Adjustment of strain along [010] under uniaxial stress toward a set density for TaNbN2 (Pmma)

The density of TaNbN2 (Pmma) was to be brought to 11.519 g/cm³, within 0.005 g/cm³, by choosing the strain along [010] under uniaxial stress. Each run used PET-OMat-S in UPET. Runs were possible only at -1, -0.5, 0, +0.5 and +1 %.

The search started at 0 %, which gave 11.566 g/cm³. The last value came out too high. As stretching a crystal usually lowers its density, the appropriate side was clear, and +0.5 % produced 11.541 g/cm³. A straight line through the two latest runs gave about +0.94 % for the target, so the next run was at +1 %, the closest available. It gave 11.516 g/cm³. This was within the tolerance, and the search for 11.519 g/cm³ ended after three runs.